### On the share of Al replaced by Ga required for a given band gap of MgAl2O4 (R3m)

This section seeks the share of Al replaced by Ga that brings the band gap of MgAl2O4 (R3m) to 3.981 eV within 0.100 eV, using a series of r2SCAN calculations in the unnamed code. The set of settings at which calculations were possible is limited to 0, 25, 50, 75 and 100 %.

At 25 %, the initial run yields 4.849 eV. Being too high, the first value calls for a second run, since the appropriate direction cannot be inferred from one result. At 75 %, the value is 3.633 eV. A straight line through the preceding two runs meets the target at approximately 61 %. Since 50 % is the nearest setting available, the calculation is made there, giving 3.983 eV. With this result inside the tolerance, the search is complete after three runs.

The runs described above are collected in the following table, in the order in which they were carried out.

| share replaced (%) | band gap (eV) |
|---|---|
| 25 | 4.849 |
| 75 | 3.633 |
| 50 | 3.983 |